The task: among 10 films with (110) faces, find a crystal with an ionisation energy of 6.01 eV, within 0.20 eV. The unnamed code with PBEsol calculates one candidate after another. For each candidate, the band gap is already known from earlier calculations:

| candidate | crystal structure | film | band gap (eV) |
|---|---|---|---|
| YScInN3(110) | I4mm | 7.0 Å | 0.87 |
| Sr2ZnAsP(110) | Cmc2_1 | 8.2 Å | 1.08 |
| YSc3InN5(110) | I4mm | 9.2 Å | 0.69 |
| TiO2(110) | Pbcn | 3.5 Å | 3.21 |
| TiNiGe(110) | half-Heusler | 11.9 Å | 0.15 |
| HfO2(110) | Pca2_1 | 3.6 Å | 4.19 |
| LaTaO4(110) | Cmc2_1 | 11.4 Å | 3.95 |
| ThCl4(110) | I4_1/amd | 17.9 Å | 3.68 |
| CdS(110) | zinc blende | 18.5 Å | 1.32 |
| TaCrO4(110) | I4_1md | 4.6 Å | 0.78 |

Earlier results for films with (110) faces guide the search. In these crystals, the ionisation energy is mostly higher when the band gap is larger.

1. For YScInN3(110), the first candidate, the calculated ionisation energy is 3.75 eV.
2. The value falls short, so the search moves to a larger band gap. TiO2(110), at 3.21 eV, returns 7.67 eV.
3. The result lies above the target. We therefore turn to CdS(110), whose band gap of 1.32 eV is smaller, and obtain 5.98 eV.

This crystal is therefore the one the search looks for.